**Searching crystals of space group Pnma for a chosen mean nearest-neighbour distance**

We search among 11 crystals of space group Pnma for one with a mean nearest-neighbour distance of 2.032 Å. A difference of 0.050 Å is allowed. Each candidate is calculated in turn with PBEsol in Quantum ESPRESSO 7.5.

For each candidate we already know the mean atomic mass:

```json
[
  {"candidate": "CdSeO3", "mean atomic mass (u)": 47.9},
  {"candidate": "NbPtSi", "mean atomic mass (u)": 105.4},
  {"candidate": "KNaSe", "mean atomic mass (u)": 47.0},
  {"candidate": "Li2HClO", "mean atomic mass (u)": 13.3},
  {"candidate": "CoNiSi", "mean atomic mass (u)": 48.6},
  {"candidate": "TlPbBr3", "mean atomic mass (u)": 130.3},
  {"candidate": "Ni2Si", "mean atomic mass (u)": 48.5},
  {"candidate": "TaPtSi", "mean atomic mass (u)": 134.7},
  {"candidate": "VPtSi", "mean atomic mass (u)": 91.4},
  {"candidate": "BaBr2", "mean atomic mass (u)": 99.0},
  {"candidate": "FeP", "mean atomic mass (u)": 43.4}
]
```

We choose the next candidate with a rule from earlier results. For crystals of space group Pnma, the mean nearest-neighbour distance is mostly larger when the mean atomic mass is higher.

We begin with NbPtSi and obtain 2.475 Å.

Too high. We need a lower mean atomic mass, so we take Ni2Si (48.5 u). It gives 2.299 Å.

This lies above the target. So we move to a lower mean atomic mass. Li2HClO has 13.3 u and gives 1.611 Å.

Linear estimate puts the mean atomic mass at about 34.8 u, so FeP (43.4 u) is next. It gives 2.205 Å.

This search finds no crystal. The results so far suggest a mean atomic mass between 13.3 u and 43.4 u. The rule of the search suggests the same. But no candidate left to try lies in that range. Of all results, FeP came closest, at 2.205 Å.